We want a crystal with a surface energy of 0.41 J/m², to within 0.07 J/m², from a list of 10 films that contain magnesium. The calculations, with MACE-MPA-0+D3(BJ) in MACE 0.3.16, go one candidate at a time.

For each of the candidates, the mean nearest-neighbour distance is known from previous calculations:

```
candidate,crystal structure,film,mean nearest-neighbour distance (Å)
MgBi2O6(100),P4_2/mnm,9.7 Å,2.0843
MgSiN2(110),I-42d,6.5 Å,1.7797
MgSiSb2(010),Pna2_1,13.5 Å,2.6241
Mg2CdSeS2(100),Cmc2_1,6.2 Å,2.4313
LiMgN(001),Pnma,10.0 Å,2.0205
MgCdTe2(11-20),P3m1,4.6 Å,2.7517
MgGeO3(100),C2/m,5.3 Å,1.8776
MgZnTe2(11-20),R3m,8.8 Å,2.6615
MgSnO3(11-20),R-3,7.9 Å,2.0153
LaMg2TaO6(11-20),R-3,5.6 Å,1.9520
```

Among films that contain magnesium, a larger mean nearest-neighbour distance has mostly gone together with a lower surface energy in earlier results, and the search makes use of this.

For MgSnO3(11-20), tried first, the surface energy is 1.83 J/m².

The result is above the target. Turning to a crystal with a larger mean nearest-neighbour distance, we pick MgZnTe2(11-20) (2.6615 Å) and get 0.42 J/m².

With this, the target of 0.41 J/m² is met within the tolerance, and the search among the crystals is over.